Finding the biaxial strain in the (001) plane at which Nb2AsP (Imm2) reaches a target volume per atom

To find the biaxial strain in the (001) plane that brings the volume per atom of Nb2AsP (Imm2) to 16.201 Å³ (tolerance 0.020 Å³), we ran a series of PBEsol calculations in VASP 6.6.1. Within this study, runs can be made at -2.25, -1.5, -0.75 and 0 % and at no other setting.

We started at -1.5 %, which gives 16.094 Å³. At this stage the result was too low. It is known that stretching a crystal usually gives it more volume, so -0.75 % was chosen next, giving 16.211 Å³. No further settings were tried, as this value falls within the tolerance. The search thus required two runs. By interpolation between the calculated points, 16.201 Å³ is attained at about -0.814 %.